## Searching among crystals that contain lithium for a given elastic constant C44

This search runs through 14 crystals that contain lithium to find an elastic constant C44 of 69.15 GPa, allowing 3.00 GPa. Calculations with r2SCAN in GPAW are done for one crystal at a time.

The table lists the volume per atom of each candidate, taken from earlier calculations.

\begin{tabular}{lrr}
\hline
candidate & structure & volume per atom (Å³) \\
\hline
LiCo2Si & Heusler & 10.0 \\
LiMgSn & half-Heusler & 21.8 \\
LiInAg2 & Heusler & 17.7 \\
LiH & rock salt & 8.1 \\
Li2Se & antifluorite & 18.1 \\
Li2ZnGe & F-43m & 14.3 \\
Li3NbTe3Se & R3m & 35.1 \\
LiMg & P4/mmm & 20.3 \\
LiGa2Ni & Heusler & 12.5 \\
LiCdPtSn & F-43m & 17.6 \\
KLiS & P6\_3/mmc & 22.7 \\
Ca2LiTl & Heusler & 28.4 \\
SrLi2GeS4 & I-42m & 21.1 \\
NaLi5Bi2 & P3m1 & 22.9 \\
\hline
\end{tabular}

In earlier results for crystals that contain lithium, the volume per atom and the elastic constant C44 mostly move in opposite directions: a larger volume per atom comes with a lower elastic constant C44. The search uses this.

The search starts with LiInAg2, which gives 42.65 GPa. A value below the target calls for a smaller volume per atom. The choice is Li2ZnGe, whose volume per atom is 14.3 Å³, and its result is 64.57 GPa. Joining the last two results by a straight line gives a volume per atom of about 13.6 Å³ for the target. LiGa2Ni, whose volume per atom is 12.5 Å³, is the nearest remaining choice and gives 95.38 GPa. No crystal was found. The volume per atom sought lies between 12.5 Å³ and 14.3 Å³, according to the results obtained and the rule that directed the search. There is no untried candidate within these bounds. Of the crystals computed in three runs, Li2ZnGe came closest, with 64.57 GPa.